At what strain along [010] under uniaxial stress does the uniaxial stress of Ti2S3O (Amm2) come to 3.5 GPa, within 0.4 GPa? Calculations with LDA in CP2K 2026.2 answer this. The available settings are limited to -1.6, -0.8, +0.8 and +1.6 %.

Our first try is at -1.6 %, which gives -3.7 GPa. Our current value is too low, and more stretching needs more tensile stress. The search therefore moves to -0.8 %, which gives -1.8 GPa. A straight line through the last two runs reaches the target at about +1.43 %. The nearest setting available is +1.6 %, which gives 3.4 GPa. This is close enough to the target, and no further runs are needed.